This part of the report searches 11 crystals that contain indium for one with a maximum zone-centre phonon frequency without LO shift of 325.1 cm⁻¹, within 10.0 cm⁻¹, and the maximum zone-centre phonon frequency without LO shift of each candidate is calculated in turn with PBE in the unnamed code. Earlier calculations provide the volume per atom of all the candidates, and these values are collected in the following table.

```
candidate           volume per atom (Å³)
Ga2In3As2P3 (Cm)                   25.21
Ti2InNi2P (R3m)                    15.74
In4SbAsP2 (Pm)                     29.65
InFe2Co (P4/mmm)                   13.68
Sc4InN5 (C2/m)                     11.79
AlGaIn2AsP3 (Pmm2)                 24.18
AlGa2InO6 (R3)                     10.40
Ga3In2N5 (C2)                      13.33
Al2GaInSb4 (P-4m2)                 31.58
In2SbN (P-4m2)                     24.78
AlInCuO4 (R3m)                     11.51
```

Among crystals that contain indium, previous results suggest that when the volume per atom is larger, the maximum zone-centre phonon frequency without LO shift is mostly lower, so this relation was used to select candidates.

Starting with Sc4InN5, the maximum zone-centre phonon frequency without LO shift comes out as 580.9 cm⁻¹.

Since the result is too high, I chose a crystal with a larger volume per atom next, namely AlGaIn2AsP3 (24.18 Å³), and it gives 378.0 cm⁻¹.

A linear estimate from the last two results places the target near a volume per atom of 27.41 Å³. Among the candidates left, Ga2In3As2P3 is closest at 25.21 Å³, and its result is 334.8 cm⁻¹.

As this falls within the allowed deviation from 325.1 cm⁻¹, this crystal is the one that was sought, and the search stopped here.